Target band gap for SnC3 (P-4m2): a search over the strain along [001] under uniaxial stress

At which strain along [001] under uniaxial stress does the band gap of SnC3 (P-4m2) come to 1.645 eV, within 0.020 eV? I answered this with calculations using PBE0@PBE in GPAW. Prior to these calculations, the crystal structures were relaxed with PBE. Only -1.6, -0.8, 0, +0.8 and +1.6 % can be used as settings.

At 0 %, the first calculation yields 1.744 eV. The first result exceeds the target. To find out which way to go, I made a second run at +1.6 % and obtained 1.533 eV. A linear estimate from the last two points gives about +0.75 %, so I chose the nearest available setting, +0.8 %. This yields 1.649 eV. This falls within the tolerance, which ends the search after three runs.